To identify which of 16 crystals of space group C2 that contain carbon has a shear modulus of 141.50 GPa, within 5.00 GPa, candidates are calculated singly with PET-OMat-S in UPET.

Earlier calculations give the following values of formation energy for the candidates.

| candidate | formation energy (eV/atom) |
|---|---|
| Mg3ZnC4N8 | −0.519 |
| NiPd5C2 | 0.149 |
| MgZn3C4N8 | −0.270 |
| Ni5PdC2 | 0.078 |
| Ta3Nb3C5N | −0.341 |
| Hf2Nb4C5 | −0.736 |
| Si3Pb2C5 | 0.492 |
| TaNb2CN2 | −0.906 |
| Fe5NiC2 | 0.043 |
| ZrHf2CN2 | −1.584 |
| Ni3Pd3C2 | 0.128 |
| Hf2Nb4B4C | −0.582 |
| Hf2Nb4B3C2 | −0.625 |
| TaNbC2 | −0.154 |
| GeSnPb6C4 | 1.172 |
| Ta3Nb3C2N4 | −0.845 |

In earlier results for crystals of space group C2 that contain carbon, the shear modulus is mostly lower when the formation energy is higher. This relation is used to select the next candidate.

First, Ta3Nb3C5N is calculated. Its shear modulus is 135.87 GPa. With the result too low, the search turns to a lower formation energy. Mg3ZnC4N8, with −0.519 eV/atom, gives 17.62 GPa. With Mg3ZnC4N8, the result moved away from the target instead of toward it. The formation energy evidently does not account for everything, and the search continues. With the result too low, the search turns to a lower formation energy. ZrHf2CN2, with −1.584 eV/atom, gives 151.56 GPa. Too high. Moving to a higher formation energy, the next candidate is TaNb2CN2 (−0.906 eV/atom), with a result of 196.93 GPa. For TaNb2CN2, the result departed from the target, in contrast to the expected trend. This shows that the formation energy alone does not decide the result. The search continues. With the result too high, the search turns to a higher formation energy. Hf2Nb4B4C, with −0.582 eV/atom, gives 133.43 GPa. The linear estimate from the last two results is a formation energy of about −0.623 eV/atom. Hf2Nb4B3C2, with −0.625 eV/atom, is the nearest remaining candidate. Its result is 139.10 GPa. This crystal therefore meets the criterion, and the search stops after six runs.